Screening of crystals that contain magnesium for formation energy

The search seeks, among 11 crystals that contain magnesium, one with a formation energy of −3.25 eV/atom to within 0.10 eV/atom, calculating each candidate in turn with LDA in VASP. The volume per atom of each candidate, known from earlier calculations, is listed below.

| candidate | volume per atom (Å³) |
|---|---|
| MgSn2O4 (R3m) | 13.423 |
| Mg5Te4S (R3m) | 30.186 |
| MgGe2SnN4 (Cm) | 13.028 |
| Mg2ZnO3 (P3m1) | 11.469 |
| MgZn3Hg2Se6 (P31m) | 24.297 |
| MgHfO3 (P4mm) | 13.107 |
| Mg2Zn3O5 (Cm) | 11.451 |
| MgTiO3 (Pnma) | 9.548 |
| MgCdPI (P3m1) | 29.313 |
| MgZnGe2O6 (R3) | 9.580 |
| MgSn2Br6 (P-31m) | 29.436 |

In earlier results for crystals that contain magnesium, those with a larger volume per atom mostly showed a higher formation energy. Candidates are chosen with this in mind.

1. Calculation begins with MgSn2Br6, whose formation energy is −1.22 eV/atom.
2. To lower the result, MgHfO3, with a smaller volume per atom of 13.107 Å³, is calculated next: −3.24 eV/atom.

This crystal is therefore the one sought, and the search ends.